The task is to find the biaxial strain in the (001) plane that brings the in-plane stress of La2Co3 (Cmce) to -0.59 GPa within 0.10 GPa. To this end, calculations were performed with PET-OMat-S in UPET 0.3.1. It should be noted that results can be obtained only at -2, -1, +1 and +2 %.

The initial run was made at -2 % and produced -1.40 GPa.

It is established that more stretching needs more tensile stress. Given that the value so far is too low, the next setting to examine is +1 %, and its result is 0.41 GPa.

On a straight-line estimate through the last two results, the target lies at about -0.7 %. The next run was therefore made at -1 %, the nearest possible setting, and gave -0.62 GPa.

The tolerance is met, and the search is accordingly closed.

For reference, all runs reported so far are summarised in the table below, in order of execution.

```
strain (%)  in-plane stress (GPa)
-2                          -1.40
1                            0.41
-1                          -0.62
```